# Crystals of space group P4mm: a search by Young's modulus

Which of these 11 crystals of space group P4mm has a Young's modulus of 89 GPa, within 8 GPa? We calculate the Young's modulus for one candidate at a time, using SevenNet-0 in SevenNet 0.13.0.

Here is the mean nearest-neighbour distance for each candidate, as found in earlier calculations:

| candidate | mean nearest-neighbour distance (Å) |
|---|---|
| ReMoO6 | 1.82 |
| Na2Ag2TeSe | 2.92 |
| TiNbCr2C2 | 1.95 |
| Sc2Al3GaN6 | 2.03 |
| TiTaCr2C2 | 1.96 |
| TaCuW2 | 2.68 |
| In2CuAu3 | 2.78 |
| Co2Cu4PtRu | 2.52 |
| NiAgRu2 | 2.59 |
| TiVCr2C2 | 1.95 |
| Co3Ni3Mo2 | 2.53 |

We can use a trend seen in earlier results for crystals of space group P4mm. Those with a larger mean nearest-neighbour distance mostly have a lower Young's modulus, which tells us where to look.

The first candidate is Na2Ag2TeSe, which gives 27 GPa. Since the result is too low, the next candidate should have a smaller mean nearest-neighbour distance. We take TaCuW2 (2.68 Å) and get 86 GPa. This is the one we were after, with the target of 89 GPa met, and the search ends after two runs.